At which biaxial strain in the (001) plane does the strain normal to the plane of Mg2ZnO3 (C2/m) equal 1.00 %, within 0.10 %? The question is answered by rigid-ion Morse calculations in LAMMPS. No settings other than -1.5, -0.75, +0.75 and +1.5 % are accessible to calculation.

The search begins at -0.75 %, where the result is 0.49 %. At this stage the result was too low. It is known that a crystal that is stretched in a plane usually gets thinner across it. Accordingly, the search moved to -1.5 %, where the calculated value was 1.01 %. This satisfies the tolerance. In total the search comprised two runs.